Finding a crystal with a given longitudinal speed of sound among crystals that contain selenium

Using PBEsol in GPAW, we look for a crystal with a longitudinal speed of sound of 5.3 km/s, within 0.1 km/s, among 10 crystals that contain selenium. The candidates are calculated one by one.

Earlier calculations give the volume per atom of each candidate, listed in the table below.

```
candidate,volume per atom (Å³)
LiInSeS (I2_12_12_1),24.111
OsSe2 (Pnnm),18.166
Na2Ag2TeSe (P4mm),22.951
Ga4SeC2S (I-4),16.698
Mg3Zn3Se2S4 (P3m1),21.945
GeSnSeS (P3m1),23.789
CsKSe (half-Heusler),42.754
K2GaInSe4 (I-42m),26.572
Y4As2Se3 (P-6m2),26.612
Ga2GeSe (I-42d),23.869
```

Among crystals that contain selenium, earlier results show the longitudinal speed of sound mostly falling as the volume per atom rises: a larger volume per atom usually means a lower longitudinal speed of sound. This guides the search.

Our first run is for Ga2GeSe, which gives 4.5 km/s. We need a higher result, which points to a smaller volume per atom. OsSe2, with 18.166 Å³, gives 5.3 km/s. We are within the tolerance now, so the search stops here with this crystal after two runs.